The goal is a minimum direct gap of 1.61 eV, within 0.10 eV. There are 13 crystals that contain antimony to choose from, and each is calculated with r2SCAN in VASP only when needed.

Earlier calculations give the formation energy of each candidate, listed in the table below.

```
candidate        structure  formation energy (eV/atom)
Na3SbO4              P-43n                       -1.73
ScSbO4                Cmmm                       -2.61
ZrIrSb        half-Heusler                       -1.13
Ga4InSb5             I-4m2                       -0.22
CuAgSb2O4           Pmn2_1                       -0.87
GeSb2O6              P-31m                       -1.42
Al4In2Sb3As3            Cm                       -0.37
Al2B3Sb5                C2                        0.22
PbSbAsO6              P312                       -1.52
Al6Sb3As2P              Cm                       -0.41
GaB2Sb2As             Imm2                        0.11
CaCd2Sb2             P-3m1                       -0.59
Cs2AgSbI6            Fm-3m                       -1.10
```

To pick the next candidate, we use a trend seen in earlier results for crystals that contain antimony: a higher formation energy mostly comes with a smaller minimum direct gap.

The first candidate is Al4In2Sb3As3, with a minimum direct gap of 0.77 eV. The result is too low, so the search moves to a lower formation energy. For Cs2AgSbI6, with -1.10 eV/atom, the value is 1.66 eV. This crystal matches the target of 1.61 eV within the tolerance, so it is the one we were looking for.